The aim is to find the biaxial strain in the (0001) plane at which Al2Ga2InN5 (R3m) has a density of 6.942 g/cm³, within 0.020 g/cm³. Each run is an LDA calculation in VASP. The search is limited to the settings -2, -1, 0, +1 and +2 %, since runs are possible there and nowhere else.

Starting at 0 %, the calculation gives 6.702 g/cm³.

So far the result is too low. It is known that stretching a crystal usually lowers its density. This points to -2 % as the next setting, which gives 6.929 g/cm³. This result is close enough to the target, so no further run is needed.